We search for the biaxial strain in the (10-10) plane that brings the mean nearest-neighbour distance of SiGe (R-3m) to 2.4080 Å, with a tolerance of 0.0010 Å. Each run uses Tersoff in LAMMPS. Only the settings 0, +1, +2 and +3 % are available for runs.

A first run at 0 % returns 2.3907 Å.

The value so far is too low. Since stretching a crystal usually moves its atoms apart, the next run uses +1 %. It gives 2.4013 Å.

A straight line through the last two points hits the target at about +1.6 %. At +2 %, the closest available, we obtain 2.4080 Å.

The deviation from the target of 2.4080 Å is within the tolerance, so no further runs are needed.